This report follows a search among 9 films with (0001) faces. The target is an ionisation energy of 7.367 eV within 0.070 eV, and we calculate each candidate with PBEsol in CP2K. Earlier calculations give the band gap for each candidate, as the table lists.

| candidate | crystal structure | film | band gap (eV) |
|---|---|---|---|
| Rh2S3(0001) | R-3c | 7.9 Å | 0.2 |
| AlCoO3(0001) | R-3 | 17.1 Å | 0.7 |
| SiO2(0001) | – | 9 Å, O at the surface | 3.6 |
| Ga2O3(0001) | R-3c | 6.7 Å | 2.9 |
| Si5Se2O8(0001) | – | 9 Å, Se at the surface | 2.3 |
| In2O3(0001) | R-3c | 14.5 Å | 1.2 |
| Te(0001) | P3_121 | 6.0 Å | 0.6 |
| Ga2Se3(0001) | P6_122 | 12.8 Å | 1.0 |
| AlGaO3(0001) | R-3 | 4.4 Å | 2.9 |

For films with (0001) faces, earlier results show that the ionisation energy mostly rises with the band gap, with a larger band gap giving a higher ionisation energy. This steers the search. The search begins with In2O3(0001). Its ionisation energy is 6.453 eV. The last value lies below the target, so the next candidate needs a larger band gap. We choose Si5Se2O8(0001) (2.3 eV), which gives 6.426 eV. Si5Se2O8(0001) does not follow the rule of thumb: its result moves away from the target. Other factors besides band gap play a part, and we keep searching. We are below the target and move to a larger band gap: SiO2(0001), at 3.6 eV, yields 8.340 eV. The result is too high, so we move to a crystal with a smaller band gap: Ga2O3(0001), with 2.9 eV. It gives 7.394 eV. With this result the crystal matches 7.367 eV, and the search stops after four runs.